Target volume per atom of Ga7CCl12 (R-3) and the corresponding pressure

The question is at which pressure the volume per atom of Ga7CCl12 (R-3) comes to 18.8 Å³, within 0.2 Å³. It was answered by calculations with PBE using GPAW. Runs are restricted to the settings 0, 2, 4 and 8 GPa.

The search was begun at 0 GPa, where 22.2 Å³ was obtained. Because pressure lowers the volume per atom, a value that is too high indicates on which side the next setting should lie. Accordingly, 2 GPa was tried, with a result of 20.9 Å³. According to a straight line through the two latest results, the target lies at about 5.2 GPa. At 4 GPa, the nearest possible setting, 20.0 Å³ was obtained. By a linear estimate, the target is reached at about 6.7 GPa. The run at the nearest setting, 8 GPa, yielded 18.7 Å³. The target of 18.8 Å³ was thus met within the tolerance, and no further runs were made.